I want the pressure at which Sc2AlInO6 (R3) has a minimum direct gap of 5.42 eV, to within 0.01 eV. To find it, I run HSE03 calculations in the unnamed code. The structures used here had already been relaxed with r2SCAN. I can only carry out calculations at 0, 2, 4 and 6 GPa and at no other setting.

Starting at 0 GPa, I get 5.33 eV.

Starting from the extreme setting gave a value that is too low, so I move inward to 2 GPa. The result is 5.42 eV. That is close enough to the target of 5.42 eV, and I stop.